The question is which biaxial strain in the (110) plane brings the in-plane stress of ZnS (zinc blende) to 2.9 GPa, with a tolerance of 0.3 GPa. It is answered with PBEsol calculations in SIESTA. No runs can be made at settings other than -2, -1, +1 and +2 %.

Starting at +1 %, the result is 1.4 GPa. So far the result is too low. It is known that more stretching needs more tensile stress. This points to +2 % as the next setting, and it gives 2.8 GPa. With this result the target of 2.9 GPa is met within the tolerance, after two runs in total.